# Screening crystals that contain cobalt by density of states near the Fermi level

Among 12 crystals that contain cobalt, we seek one whose density of states near the Fermi level is 0.525 states/eV per atom, to within 0.030 states/eV per atom. Runs in CP2K 2026.2 with PBEsol give the density of states near the Fermi level candidate by candidate. The crystal structures come from an earlier relaxation with PBE. For every candidate, the mean atomic mass is known in advance:

| candidate | structure | mean atomic mass (u) |
|---|---|---|
| Y2TiCoO6 | P4/mmm | 38.06 |
| CdCoO3 | R-3 | 43.87 |
| CoPtSiGe | P2_1 | 88.68 |
| CoCuPt2 | P-6m2 | 128.16 |
| Nb3Co2NiSi3 | P3m1 | 59.95 |
| CoNiSi4 | P4/mmm | 38.33 |
| CoNiSi2 | Pmc2_1 | 43.45 |
| Ta2Co | I4/mcm | 140.28 |
| Fe5Co3 | Cmmm | 57.00 |
| Al3Co2Cu3 | P-6m2 | 48.68 |
| CoPdSi2 | P2_1 | 55.38 |
| Co2NiSi6 | I4/mmm | 38.34 |

For crystals that contain cobalt, earlier results link a higher mean atomic mass to a higher density of states near the Fermi level in most cases. The search uses this to pick candidates.

The candidate CoCuPt2 goes first and gives 1.007 states/eV per atom. That is too high, so the next candidate has a lower mean atomic mass: Nb3Co2NiSi3, at 59.95 u. It gives 0.522 states/eV per atom. The value falls within the tolerance, which makes this the crystal the search looks for.